### Locating the thickness of a hydrogen-capped film with (001) faces at which Ge (diamond) attains a given band gap

This section reports on a search for the thickness of a hydrogen-capped film with (001) faces at which Ge (diamond) attains a band gap of 0.52 eV, with a tolerance of 0.06 eV. All runs use PBE in VASP 6.6.1. Calculations can be carried out only at the following settings: 5.8, 8.6, 11.5 and 14.4 Å.

The initial run was made at 5.8 Å and produced 1.65 eV. The first run used the setting at one end of the range, and its value came out too high. That leaves only the settings on one side, so 8.6 Å is tried next. It gives 1.03 eV.

The last step went in the right direction but not far enough, so the next run was made further on, at 14.4 Å. It gave 0.50 eV. The result is within the tolerance, so no further runs are required.